**Finding the share of Ca replaced by Sr that gives CaS (rock salt) a chosen Debye temperature**

For CaS (rock salt), we look for the share of Ca replaced by Sr at which the Debye temperature comes to 460.3 K, within 6.0 K. Each run is a calculation with PBEsol in VASP. Calculations are available only at the following settings: 0, 25, 50, 75 and 100 %.

Our starting point is 100 %, which gives 336.6 K. Since the first run already sat at one end of the range of settings and its value was too low, the remaining candidates all lie on one side of it. Of these, 50 % comes next, and it gives 386.0 K.

The last step went the right way but not far enough, so the next run is at 25 %, further on. It gives 419.7 K. The change was in the right direction but not large enough. So we move further, to 0 %, which gives 462.5 K. This lies close enough to the target, and we stop here.